**Target work function: a search through films with (010) faces that contain arsenic**

The question is which of 8 films with (010) faces that contain arsenic has a work function of 4.47 eV, within 0.01 eV. The work function is calculated with PBE in CP2K 2026.2, one candidate at a time. The mean nearest-neighbour distance of each candidate is known from earlier calculations. The values are listed below.

```
candidate,crystal structure,film,mean nearest-neighbour distance (Å)
Cr2SbAs(010),–,"7 Å, Sb at the surface",2.53
CrAs(010),–,"7 Å, As at the surface",2.48
NiAs2(010),Pnnm,5.8 Å,2.36
Ta2AsP(010),Imm2,5.1 Å,2.50
WMoSi2As2(010),–,"8 Å, As at the surface",2.64
BaNi2As2(010),C2/m,8.4 Å,2.52
Cr2AsP(010),–,"7 Å, P at the surface",2.40
TaNbAsP(010),Imm2,6.8 Å,2.53
```

For films with (010) faces that contain arsenic, earlier results link the mean nearest-neighbour distance to the work function. A larger mean nearest-neighbour distance mostly means a larger work function. Candidates are chosen accordingly.

CrAs(010) is calculated first. It gives 4.61 eV.

The value lies above the target. So the next candidate should have a smaller mean nearest-neighbour distance. Cr2AsP(010) is chosen, at 2.40 Å. Its result is 4.54 eV.

Since the value is too high, NiAs2(010) follows. Its mean nearest-neighbour distance of 2.36 Å is smaller. The calculation gives 4.47 eV.

Its value meets the target of 4.47 eV within the tolerance. The search stops with this crystal.